## The transverse speed of sound of crystals that contain phosphorus: a targeted search

Calculations with GFN1-xTB in tblite are used to identify which of 14 crystals that contain phosphorus has a transverse speed of sound of 2.0 km/s, within 0.1 km/s. The candidates are treated one at a time.

For each candidate, the volume per atom has been obtained in earlier calculations. These values are as follows.

```
candidate     structure  volume per atom (Å³)
AlGa3SbAs2P          Cm                24.126
Ga3InAs2P2         Fmm2                23.586
GaIn4AsP4           R3m                25.806
In5P4N              R3m                24.808
AlGa2In2AsP4         Cm                23.465
B3PN2              Imm2                 7.784
In3AsP2            Imm2                27.017
Al2AsP             P3m1                21.448
AlGa3SbP3          P3m1                23.358
Ga7As2P5            R3m                22.905
Ga3AsP2            P3m1                22.964
Al4As3P              Pm                21.524
In3AsP2          P6_3mc                27.067
AlGa5As5P          P3m1                23.383
```

For crystals that contain phosphorus, earlier results indicate that the transverse speed of sound is mostly lower where the volume per atom is larger. The choice of the next candidate follows this.

The search begins with Ga3InAs2P2, which gives 2.6 km/s. This is too high, so a crystal with a larger volume per atom is taken next: GaIn4AsP4, whose volume per atom is 25.806 Å³. It gives 2.3 km/s. As the value exceeds the target, the next candidate is chosen with a larger volume per atom. This is In3AsP2 (Imm2) (27.017 Å³), which yields 2.1 km/s. This crystal is the one looked for, and no further candidates need to be examined.